Finding the biaxial strain in the (001) plane that gives Si7Ge (P-43m) a target maximum zone-centre phonon frequency without LO shift

For Si7Ge (P-43m), we seek the biaxial strain in the (001) plane at which the maximum zone-centre phonon frequency without LO shift equals 510.38 cm⁻¹ within 0.80 cm⁻¹, using PBEsol calculations in Quantum ESPRESSO. For reference, the available settings are -2.25, -1.5, -0.75 and 0 %, and no others.

We begin at 0 %, which gives 498.44 cm⁻¹. Since the first run already used the outermost setting and fell short, only one side of the range is left to try. With −0.75 %, the value comes out at 504.17 cm⁻¹.

From the last two runs, a linear estimate gives roughly −1.56 %. The next run is at −1.5 %, the nearest available setting, with a result of 509.97 cm⁻¹. That is close enough to the target of 510.38 cm⁻¹, and the search stops here.